Which of 9 films that contain vanadium has a density of states near the Fermi level of 1.123 states/eV per atom, within 0.030 states/eV per atom? We calculate the density of states near the Fermi level one candidate at a time with PBEsol in the unnamed plane-wave code.

Below, each candidate is given with its mean nearest-neighbour distance from prior calculations.

```
candidate       crystal structure                     film  mean nearest-neighbour distance (Å)
V5Se2O8(100)                    –  11 Å, Se at the surface                                 1.91
V4W3(001)                  I4/mmm                   10.6 Å                                 2.56
TiVO4(010)                     Pc                   13.7 Å                                 1.84
TiVSi2Ge2(110)               F222                    6.2 Å                                 2.43
VMnO4(100)                   Cmmm                   12.6 Å                                 1.82
ZrTiVN3(11-20)               P3m1                    6.1 Å                                 1.99
VCrAs2(010)                Pmc2_1                   12.3 Å                                 2.36
V2SO3(100)                      –    9 Å, S at the surface                                 1.90
V8Ni5Pd5(001)                   –   7 Å, Ni at the surface                                 2.46
```

Guided by earlier results for films that contain vanadium, in which the density of states near the Fermi level is mostly higher where the mean nearest-neighbour distance is larger, the search proceeds accordingly.

First, TiVSi2Ge2(110) is calculated, yielding 0.614 states/eV per atom.

Too low: the next candidate needs a larger mean nearest-neighbour distance. V4W3(001), at 2.56 Å, yields 1.358 states/eV per atom.

A straight line through the last two results puts the target at a mean nearest-neighbour distance of about 2.52 Å. Of the remaining candidates, V8Ni5Pd5(001) comes nearest (2.46 Å) and gives 1.108 states/eV per atom.

After three runs, this crystal is identified as the one sought.